## Which share of Pb replaced by Ge gives Si3PbC4 (P-43m) the wanted volume per atom

The question is at which share of Pb replaced by Ge the volume per atom of Si3PbC4 (P-43m) reaches 10.966 Å³, within 0.090 Å³. I answered it with PET-MAD-S 1.6 calculations in UPET 0.3.1. We can only run the calculations at 0, 33.3, 66.7 and 100 %.

Starting at 66.7 % gives 11.195 Å³. Since the result is too high and a single run shows no direction, I ran 0 % next. It gives 12.104 Å³. Since that step went the wrong way, the next setting is 100 %, on the other side, giving 10.732 Å³. Between the neighbouring settings 66.7 % and 100 %, the result crosses 10.966 Å³, but neither one is within the tolerance. So no available setting meets the target. The closest result is 11.195 Å³, from 66.7 %. Linear interpolation puts 10.966 Å³ at about 83 %.